## Search among crystals of space group P3m1 for a given longitudinal speed of sound

The question is which of 11 crystals of space group P3m1 has a longitudinal speed of sound of 8.272 km/s, within 0.200 km/s. The longitudinal speed of sound is calculated for one candidate at a time with PET-MAD-S 1.6 in UPET.

For every candidate, the known mean atomic mass is given in the following table.

| candidate | mean atomic mass (u) |
|---|---|
| AlIn2Sb2P | 88.5 |
| CdHgS2 | 94.3 |
| YAl2InN4 | 39.2 |
| CuAg2Sn | 99.5 |
| Hg6Se5S | 135.9 |
| AlGa3Bi2As2 | 100.5 |
| Nb5MoP3C3 | 57.5 |
| TaV2CN2 | 53.8 |
| Si3GeC2 | 30.2 |
| Al2GaP3 | 36.1 |
| Al2PN | 24.7 |

The choice draws on earlier results for crystals of space group P3m1: those with a higher mean atomic mass mostly show a lower longitudinal speed of sound. Starting with Nb5MoP3C3, the calculation gives 7.269 km/s. This is too low, so a crystal with a lower mean atomic mass is next: Al2GaP3, with 36.1 u. It gives 6.996 km/s. The result for Al2GaP3 moved away from the target, against the rule of thumb, so the mean atomic mass is not all that counts. The search continues. With the result too low, Al2PN is chosen for its lower mean atomic mass of 24.7 u. It yields 8.772 km/s. The last two results, joined by a straight line, point to a mean atomic mass near 27.9 u. Next is Si3GeC2, whose mean atomic mass of 30.2 u is closest, and it gives 8.181 km/s. This crystal is the one the search was looking for, found after four runs.